The aim is to find, among 10 crystals that contain tin, one with a maximum zone-centre phonon frequency without LO shift of 499.2 cm⁻¹ to within 20.0 cm⁻¹. Candidates are calculated one after another using LDA in SIESTA 5.4.2.

Known from earlier calculations, the bulk modulus of the candidates is as follows.

```
candidate   structure  bulk modulus (GPa)
SnS           WC type                  56
SiGeSn2O8       I-4m2                 202
Cd2Sn2Se3S        R3m                  70
Si7Sn           P-43m                  84
NbSnS4          P-6m2                  59
SnTe        rock salt                  52
TiSnF6          Fm-3m                  67
Ba2ZrSnO6      P4/mmm                 167
Ca3SnS          Pm-3m                  47
TiSnCl6         Fm-3m                  38
```

Previous results show a trend within crystals that contain tin: a higher bulk modulus mostly goes with a higher maximum zone-centre phonon frequency without LO shift. The search uses this to choose. First in line is SiGeSn2O8. Its calculated maximum zone-centre phonon frequency without LO shift is 966.1 cm⁻¹. Too high a result leads to Si7Sn, a candidate with a lower bulk modulus (84 GPa). The calculation gives 485.5 cm⁻¹. Since its value falls within the tolerance, this crystal is the one sought.